In this section, 13 crystals of space group P2_1/m were searched for one with a volume per atom of 27.02 Å³ to within 0.50 Å³. The runs were made one after another with PBE+U in VASP. The values of the mean atomic mass, known in advance for each candidate, are collected below.

```
candidate   mean atomic mass (u)
EuAl4Ni                       53
MnCoP2O8                      25
SrEuSiS4                      57
Mn3PdO7                       35
V2FeAuO8                      40
ScVNi2O6                      31
Mn3SnO7                       36
LaGdP10                       50
Nb2NiPb2O8                    61
V3AgO8                        32
Ca2CrSbO6                     35
Eu3NiAgPd                    121
EuIn4Ni                      112
```

For crystals of space group P2_1/m, earlier work had found that the volume per atom tended to be larger when the mean atomic mass was higher. This served as a guide in choosing candidates.

The first crystal calculated was ScVNi2O6. Its volume per atom came out at 10.38 Å³.

This was too low, so a crystal with a higher mean atomic mass was taken next: EuIn4Ni, whose mean atomic mass was 112 u. It gave 23.72 Å³.

As the value was below the target, Eu3NiAgPd was calculated next, having a higher mean atomic mass, 121 u. It gave 26.94 Å³.

This crystal was therefore the one sought, and the search ended after three runs.